The task was to identify, among 12 films that contain sulfur, a crystal with an ionisation energy of 6.76 eV ± 0.08 eV. I calculated candidates one by one using LDA in CP2K.

I start from the band gap of the candidates, which earlier calculations have already determined. The values are listed below.

```
candidate,crystal structure,film,band gap (eV)
LaSO(110),Cmce,5.4 Å,1.91
Sc2GeS4(100),I-4m2,7.8 Å,0.48
TiSnS4(110),Imma,7.5 Å,0.54
Ge3TeSeS(010),Cm,7.9 Å,0.77
Ge3S2O4(101),–,"7 Å, S at the surface",1.11
MgZnSeS(11-20),P3m1,6.1 Å,2.61
Hg2TeS(11-20),R3m,8.8 Å,0.69
Pb4SeS3(10-10),R-3m,3.6 Å,0.58
SnPb2S3(001),Immm,12.4 Å,0.45
ZrSO(001),P2_13,5.6 Å,2.21
Si3S2O4(100),–,"8 Å, S at the surface",4.73
Cu6Ag2SO3(0001),–,"12 Å, S at the surface",0.97
```

Among films that contain sulfur, earlier results indicate that a larger band gap usually comes with a higher ionisation energy. This tells me which candidate to try. I started with MgZnSeS(11-20) and obtained 6.14 eV. To bring the value up, I picked Si3S2O4(100), with a larger band gap (4.73 eV), and got 6.73 eV. This is the crystal the search was meant to find, and no further candidates need checking.